**Effect of pressure on the density of BN (P-6m2)**

Calculations with r2SCAN+rVV10 in VASP locate the pressure that brings the density of BN (P-6m2) to 2.529 g/cm³, within 0.010 g/cm³. Results are available solely for 0, 2, 4 and 8 GPa.

Run one, at 0 GPa, gives 2.357 g/cm³.

The result is too low, and because pressure raises the density, the correction points toward 2 GPa. The run there gives 2.458 g/cm³.

A straight line through the last two runs reaches the target at about 3.4 GPa, and the nearest available setting, 4 GPa, gives 2.534 g/cm³.

This is within the tolerance of the target, and the search ends.